### The minimum direct gap of crystals of space group P-6m2: locating a target value

Which of the 11 crystals of space group P-6m2 has a minimum direct gap of 1.4 eV? A result within 0.1 eV is accepted, and the minimum direct gap is obtained for each candidate separately from rVV10 calculations in the unnamed code. Earlier calculations provide the volume per atom for every candidate, as given in the following table.

```
candidate  volume per atom (Å³)
BN                        9.086
WMoSe4                   21.357
YPbAsI2                  44.670
ScPbAsBr2                37.901
ZnSnTe2                  37.438
CdZnS2                   25.466
AlN                      12.867
GaN                      14.288
W3MoO8                   11.715
WMoS4                    18.570
W3MoTe8                  26.598
```

Among crystals of space group P-6m2, a larger volume per atom has mostly been found to go with a smaller minimum direct gap. The choice of candidates is guided accordingly.

1. ScPbAsBr2 is calculated first. The result is 0.8 eV.
2. As the result is too low, W3MoTe8 is taken next, its volume per atom of 26.598 Å³ being smaller. The calculation gives 0.8 eV.
3. Since the result falls short of the target, the next candidate should have a smaller volume per atom. WMoSe4 is chosen (21.357 Å³), and 1.2 eV is obtained.
4. The linear estimate from the last two results is a volume per atom of about 18.736 Å³. Since WMoS4, at 18.570 Å³, is the closest candidate remaining, it is calculated next, giving 1.4 eV.

Since the target of 1.4 eV is met within the tolerance, this crystal is taken as the answer.